Which of 13 crystals that contain zirconium has a formation energy of -0.793 eV/atom, within 0.100 eV/atom, is determined by calculating the formation energy of one candidate at a time with PBEsol in VASP. Values of mean nearest-neighbour distance for the candidates, as obtained in earlier calculations, are collected below.

```json
[
  {"candidate": "ZrHfTi4N6 (P3m1)", "mean nearest-neighbour distance (Å)": 2.1428},
  {"candidate": "ZrHfNb2Si4 (Pmm2)", "mean nearest-neighbour distance (Å)": 2.6191},
  {"candidate": "ZrTi3SO7 (Cm)", "mean nearest-neighbour distance (Å)": 1.9176},
  {"candidate": "ZrSi2GeO8 (P-1)", "mean nearest-neighbour distance (Å)": 1.8148},
  {"candidate": "Zr2TiNbO8 (I-4)", "mean nearest-neighbour distance (Å)": 1.9428},
  {"candidate": "SrZr2PbO6 (P4/mmm)", "mean nearest-neighbour distance (Å)": 2.2355},
  {"candidate": "ZrNbO4 (Pmmm)", "mean nearest-neighbour distance (Å)": 2.0476},
  {"candidate": "Zr2HfNbN4 (I-4m2)", "mean nearest-neighbour distance (Å)": 2.2352},
  {"candidate": "ZrZn3 (I4/mmm)", "mean nearest-neighbour distance (Å)": 2.7384},
  {"candidate": "Zr3Hf4Sn (Pmm2)", "mean nearest-neighbour distance (Å)": 3.0785},
  {"candidate": "ZrTa3C4 (C2/m)", "mean nearest-neighbour distance (Å)": 2.2253},
  {"candidate": "ZrRuB (P-62m)", "mean nearest-neighbour distance (Å)": 2.4039},
  {"candidate": "Zr2Ga (I4/mcm)", "mean nearest-neighbour distance (Å)": 2.7993}
]
```

Earlier results show that for crystals that contain zirconium the formation energy is mostly higher when the mean nearest-neighbour distance is larger. The choice of candidates follows this trend. The search begins with Zr2TiNbO8, which gives -3.177 eV/atom. This is below the target, so a crystal with a larger mean nearest-neighbour distance is taken next: ZrZn3, with a mean nearest-neighbour distance of 2.7384 Å. It gives -0.232 eV/atom. Joining the two latest results by a straight line gives a mean nearest-neighbour distance of roughly 2.5868 Å for the target. Among those left, ZrHfNb2Si4, with 2.6191 Å, lies nearest. Its result is -0.515 eV/atom. From the last two results, a linear estimate locates the target at a mean nearest-neighbour distance of about 2.5019 Å. ZrRuB, at 2.4039 Å, is the closest candidate left and gives -0.724 eV/atom. The result agrees with the target of -0.793 eV/atom within the tolerance, and this crystal is therefore the one that was sought.